The task is to find, among 14 crystals that contain strontium, a crystal with a mean nearest-neighbour distance of 2.03 Å within 0.03 Å. We calculate one candidate after another with SevenNet-l3i5, using SevenNet.

We already know the mean atomic mass of all candidates, as the following table shows.

| candidate | mean atomic mass (u) |
|---|---|
| SrNi2As2 (I4/mmm) | 70.97 |
| Ba3SrTa2O9 (P-3m1) | 67.03 |
| BaSrMn2O6 (P6_3/mmc) | 43.08 |
| K2Sr8Si3S5 (Fmm2) | 56.87 |
| SrCu2Sb2 (P-3m1) | 91.65 |
| SrRuO3 (C2/m) | 47.34 |
| Sr2TiRuO6 (I4/m) | 42.02 |
| BaSrRu2O6 (I-42m) | 52.31 |
| Sr4Fe2NiPtO12 (I4/mmm) | 45.40 |
| Sr5CdO6 (Pmmm) | 53.88 |
| Sr3Ca5 (I4/mmm) | 57.91 |
| SrCo2As2 (I4/mmm) | 71.07 |
| SrMgH4 (Cmc2_1) | 19.33 |
| Sr2SiGeO6 (P4/mmm) | 37.19 |

For crystals that contain strontium, earlier results link a higher mean atomic mass to a larger mean nearest-neighbour distance in most cases, and this guides the choice.

The first candidate is SrRuO3, and its mean nearest-neighbour distance is 2.14 Å.

Since the last value is too high, the next candidate is BaSrMn2O6, with a lower mean atomic mass of 43.08 u. We obtain 2.12 Å.

Because the result is too high, we move to a lower mean atomic mass and choose Sr2TiRuO6 (42.02 u). Its result is 2.11 Å.

With the result above the target, we turn to a lower mean atomic mass. The candidate Sr2SiGeO6 has a mean atomic mass of 37.19 u and gives 2.01 Å.

The search stops here, after four runs, because this crystal meets the target closely enough.